To determine the biaxial strain in the (100) plane at which Ba2HfS4 (I4/mmm) attains a strain normal to the plane of -0.3 %, within 0.1 %, a series of PET-MAD-S 1.6 calculations was carried out in UPET 0.3.1. Calculations are available only at -1.5, -0.75, +0.75 and +1.5 %, so the search is confined to these settings.

The search begins at +1.5 %, where the value is -0.6 %.

Because a crystal that is stretched in a plane usually gets thinner across it, a result that is too low points to the side of the range where +0.75 % lies, and the run at that setting gave -0.3 %. That result falls within the tolerance, which brought the search to an end.